Searching among crystals that contain oxygen for a chosen volume per atom

This search runs through 13 crystals that contain oxygen, one calculation at a time, until one has a volume per atom of 10.815 Å³, within 0.300 Å³. All calculations use PBE in VASP 6.6.1. The mean atomic mass of every candidate is already known and is listed in the table below.

<table>
<tr><th>candidate</th><th>mean atomic mass (u)</th></tr>
<tr><td>Mg2In2O5 (C2/m)</td><td>39.8</td></tr>
<tr><td>Sr2TiNbO6 (Fm-3m)</td><td>41.2</td></tr>
<tr><td>AlGa3O6 (R-3)</td><td>33.2</td></tr>
<tr><td>Sr4ZrTi3O12 (Im-3m)</td><td>38.9</td></tr>
<tr><td>TiWO5 (Pmm2)</td><td>44.5</td></tr>
<tr><td>ScAl2Ga2In3O12 (R3)</td><td>38.7</td></tr>
<tr><td>HfSnO4 (I4_1/a)</td><td>60.2</td></tr>
<tr><td>CdHBrO (P6_3mc)</td><td>52.3</td></tr>
<tr><td>MnCdO2 (Cm)</td><td>49.8</td></tr>
<tr><td>Ca4BiSbO (Cmcm)</td><td>72.4</td></tr>
<tr><td>Ru2PbAs2H2O10 (C2/m)</td><td>42.4</td></tr>
<tr><td>KLaRu2O6 (P4/mmm)</td><td>47.6</td></tr>
<tr><td>ZrHfSiGeO8 (I-4m2)</td><td>41.5</td></tr>
</table>

For crystals that contain oxygen, earlier results suggest a useful rule: where the mean atomic mass is higher, the volume per atom is mostly larger too. This helps decide which candidate to try.

1. Starting with HfSnO4, we find a volume per atom of 11.590 Å³.
2. Too high, so we move to a lower mean atomic mass. The choice is CdHBrO, whose mean atomic mass is 52.3 u, and its result is 17.477 Å³.
3. With CdHBrO, the value went the wrong way despite the rule of thumb. Clearly the mean atomic mass is not the only factor, and the search continues. To bring the value down toward the target, we take ScAl2Ga2In3O12, with a lower mean atomic mass of 38.7 u. Its result is 10.918 Å³.

With this, the target of 10.815 Å³ is met within the tolerance, and the search among the crystals is over.